The goal is the biaxial strain in its plane at which Bi2Te3 (single layer) has a film height of 7.537 Å, to within 0.010 Å. Each run uses PBE+D3(BJ) in CP2K 2026.2. The choice of setting is limited to -1, 0, +1 and +2 %.

The first setting tried is 0 %. It yields 7.615 Å. The result lies above the target. Which way to move is not yet clear, so a second run follows at -1 %. It gives 7.691 Å. Assuming a straight line through the last two runs, the target falls at about +1.0 %. The nearest setting, +1 %, gives 7.540 Å. This is within the tolerance. The search ends.